In this exercise we ask at which biaxial strain in the (001) plane the Fermi velocity of RhIr (P4/mmm) reaches 5.96 ×10⁵ m/s, within 0.01 ×10⁵ m/s. We answer it with LDA calculations in Quantum ESPRESSO. A relaxation with PBE provided the crystal structures for these calculations. For this exercise, a calculation can be done at -2.25, -1.5, -0.75 and 0 %, but not in between or beyond these values.

The first run, at 0 %, gives 5.87 ×10⁵ m/s. We began at one end of the range and got a value below the target. The search can only continue in one direction now. Trying -1.5 % gives 6.02 ×10⁵ m/s.

Drawing a straight line through the last two points, we expect the target near -0.90 %. We run the closest setting, -0.75 %, and get 5.96 ×10⁵ m/s. That is close enough to the target of 5.96 ×10⁵ m/s, and we can stop.